Which biaxial strain in the (0001) plane gives TaSi4C5 (P3m1) a strain normal to the plane of -0.44 %, within 0.05 %? Runs with r2SCAN in VASP settle it. The available settings are -1.5, -0.75, +0.75 and +1.5 %, and no others can be run.

First run: +0.75 %, result -0.27 %. +1.5 % comes next, because a crystal that is stretched in a plane usually gets thinner across it and the value so far is too high. It gives -0.53 %. Between +0.75 % and +1.5 % the result crosses -0.44 %, yet neither setting lands within the tolerance. No setting in between is available. The nearest result is -0.53 %, from +1.5 %. Interpolating linearly gives about +1.24 %.